We searched for the strain along [010] under uniaxial stress that gave TiTa2VC4 (C2/m) a uniaxial stress of −10.54 GPa, within 0.90 GPa. The calculations used PET-OMAD-S in UPET. The answer had to come from runs at -2.4, -1.2, +1.2 and +2.4 %. Those were the only settings allowed.

The search began at −1.2 %, which gave −4.89 GPa. So far the result was too high. It is known that more stretching needs more tensile stress. That pointed to −2.4 % as the next setting. The run gave −10.11 GPa. That fell within the tolerance. No further run was needed.